Among 8 chlorine-doped crystals, which one reaches a change in volume per atom of 2.2 %, within 0.1 %? Calculations with PET-OMat-S in UPET go through them one at a time.

Each candidate's distance to the site's neighbours is available from earlier work, summarised here:

```
candidate    crystal structure                                                               defect  mean distance to neighbours (Å)
La3GaBr3                 Pm-3m                                           Cl-doped, cell of 28 atoms                             3.01
LiTiO2                    R-3m                                           Cl-doped, cell of 28 atoms                             2.31
ZnAg2GeSe4                 I-4                                           Cl-doped, cell of 32 atoms                             2.74
PtSnTe2S2                   Cm                                           Cl-doped, cell of 24 atoms                             2.82
Zn3Cd3Se2S4               P3m1                                           Cl-doped, cell of 36 atoms                             2.76
NaBr                 rock salt                                           Cl-doped, cell of 32 atoms                             2.94
Li2S                      Immm  Cl-doped, +3.6% biaxial strain in the (110) plane, cell of 48 atoms                             2.69
PbSe2                   I4/mcm                                           Cl-doped, cell of 24 atoms                             3.00
```

Earlier results for chlorine-doped crystals show that those with a larger distance to the site's neighbours mostly have a smaller change in volume per atom, which helps guide the choice.

For the first candidate, Cl-doped PbSe2, the calculated change in volume per atom is 0.4 %.

The result is below the target. Moving to a smaller distance to the site's neighbours, we try Cl-doped Li2S (2.69 Å), which gives 0.9 %.

That is too low, so a crystal with a smaller distance to the site's neighbours is next: Cl-doped LiTiO2, whose distance to the site's neighbours is 2.31 Å. It gives 4.6 %.

The results so far, together with the search rule, narrow the wanted distance to the site's neighbours to between 2.31 Å and 2.69 Å. Unfortunately, no candidate left to try falls there, so the search ends here. The closest value we saw was 0.9 %, for Cl-doped Li2S.